Question: at which pressure does CoNiMo2Si8 (P2/m) reach a mean nearest-neighbour distance of 2.3013 Å, to within 0.0020 Å? The answer comes from MACE-MPA-0 calculations run in MACE. The available runs cover 0, 4, 8 and 12 GPa, and nothing in between or beyond.

We start at 0 GPa, which gives 2.3407 Å. So far the result is too high. We know that pressure usually brings the atoms closer together, so the search moves to 4 GPa. That run gives 2.3256 Å. Going by a straight line through the last two runs, the target should be at about 10.4 GPa. Running at the nearest setting, 12 GPa, gives 2.3003 Å. That result is within the tolerance, which ends the search.